# Finding the biaxial strain in the (10-10) plane at which CaZn2P2 (P-3m1) reaches the wanted density

Goal: the biaxial strain in the (10-10) plane at which the density of CaZn2P2 (P-3m1) reaches 4.239 g/cm³, within 0.020 g/cm³. Calculations with MACE-MPA-0+D3(BJ) in MACE answer this. Only the settings -3, -1.5, 0, +1.5 and +3 % are available for runs.

The first result, at 0 %, is 4.161 g/cm³. So far the result is too low, and stretching a crystal usually lowers its density. The search therefore moves to -3 %, giving 4.336 g/cm³. A straight line through the last two runs reaches the target at about -1.3 %. The nearest available setting, -1.5 %, gives 4.247 g/cm³. That lies within tolerance of the target of 4.239 g/cm³. The search ends after three runs.